### Setting the mean nearest-neighbour distance of Nd2SbO2 (I4/mmm) by varying the biaxial strain in the (110) plane

The task is to find the biaxial strain in the (110) plane at which Nd2SbO2 (I4/mmm) has a mean nearest-neighbour distance of 2.5946 Å, to within 0.0020 Å. Each run uses PET-OMat-S in UPET. Runs can only be done at -2, -1, 0, +1 and +2 %. Nothing in between is available.

The first run, at +2 %, gives 2.6002 Å. So far the result is too high. It is known that stretching a crystal usually moves its atoms apart. This points to 0 % as the next setting, and it gives 2.5881 Å.

A straight line through the last two runs reaches the target at about +1.1 %. The nearest available setting is +1 %, which gives 2.5941 Å. That is close enough to the target of 2.5946 Å, so the search stops here after three runs.

Below, the runs discussed above are listed in the sequence in which they were performed.

```
strain (%)  mean nearest-neighbour distance (Å)
2                                        2.6002
0                                        2.5881
1                                        2.5941
```